## Reaching a target volume per atom in Rb4Au7Sn2 (R-3m) by adjusting the strain along [0001] under uniaxial stress

For Rb4Au7Sn2 (R-3m), the aim is a volume per atom of 30.55 Å³, within 0.01 Å³. The strain along [0001] under uniaxial stress is varied, and each setting is calculated with r2SCAN in VASP 6.6.1. Runs can be carried out at -0.75, 0, +0.75 and +1.5 %, and at no other setting.

Starting at 0 %, the calculation returns 30.49 Å³. Because stretching a crystal usually gives it more volume, the search can respond to a value that is too low in a definite way. It continues with +1.5 %. That run gives 30.60 Å³. Fitting a straight line through the last two runs suggests about +0.82 %. At +0.75 %, the nearest available setting, the value is 30.55 Å³. The result lies within the tolerance. The setting +0.75 % gives 30.55 Å³, which meets the target of 30.55 Å³. In all, three runs were needed.

For reference, the runs are listed below. The order follows the sequence of the calculations.

```
strain (%)	volume per atom (Å³)
0	30.49
1.5	30.60
0.75	30.55
```